At which share of Se replaced by S does the band gap of Zn2AlAgSe4 (I-42m) come to 1.807 eV, within 0.040 eV? This is determined here by calculations with PBEsol, carried out in the unnamed plane-wave code. Only the settings 0, 25, 50, 75 and 100 % were available for the runs.

Starting from 50 %, the first result is 1.402 eV. The result falls short of the target, and one run is not enough to tell which way to go. At 25 %, the second run yields 1.228 eV.

The direction of the last step was wrong. Going to 100 %, on the other side, gives 1.816 eV. At 100 %, the calculation gives 1.816 eV, which meets the target of 1.807 eV. In total, three runs were needed. If one interpolates between the runs, 1.807 eV is obtained exactly at approximately 98.9 %.